The question is which share of Te replaced by S gives Sc2Te2Se (single layer) a lattice parameter a of 3.89 Å, to within 0.01 Å, and it is answered by PET-OMAD-S calculations in UPET. Calculations are available only at 0, 25, 50, 75 and 100 %, so the answer has to be chosen from among these settings.

The first run, at 100 %, gives 3.71 Å. We started at one end of the available settings, and the value there is too low. Only the settings on the opposite side can help, so the next run uses 75 % and yields 3.75 Å.

This moved towards the target but fell short, so we go further, to 25 %, and obtain 3.89 Å. With this result inside the tolerance, the search is finished.